Among 12 crystals of space group C2/m, the task is to find one with a bulk modulus of 323.35 GPa, within 8.00 GPa. Candidates were run with PET-MAD-S 1.6 in UPET 0.3.1, one by one. The table lists the volume per atom of the candidates, as obtained in earlier calculations.

```
candidate    volume per atom (Å³)
Ta2Nb2Mo2C3                  13.4
SiGePb2O8                    11.2
Cd3Os4Si3                    15.0
Hf2V2CN3                     10.4
CaAu2Sn2                     24.5
Al2CuRh                      13.6
Sc4Te3Se                     24.2
Zr6CN5                       12.3
Al6CuRu2                     13.8
Zr4Nb3N7                     11.6
WMoN2                        10.0
Ti5SnN6                      10.1
```

Within crystals of space group C2/m, the volume per atom and the bulk modulus have mostly moved in opposite directions in earlier results: a larger volume per atom, a lower bulk modulus. That helps decide where to look.

The first candidate is Cd3Os4Si3, whose bulk modulus comes out at 179.37 GPa.

The value falls short, which points to a crystal with a smaller volume per atom. Next is WMoN2 (10.0 Å³), giving 324.11 GPa.

The search is finished: this is the crystal that was sought, found after two runs.